The question here is which biaxial strain in the (100) plane brings the minimum optical phonon frequency of W2MoSi6 (C222) to 162.5 cm⁻¹, within 1.0 cm⁻¹. We answer it with r2SCAN calculations in the unnamed plane-wave code. The possible settings are -2.4, -1.2, 0, +1.2 and +2.4 %. Runs at other values are not an option.

To begin with, a run at −1.2 % gives 165.1 cm⁻¹. It is too high so far, but one run alone cannot tell us which way to move. A second run at 0 % gives 162.0 cm⁻¹. That is within the tolerance, so the search ends here after two runs.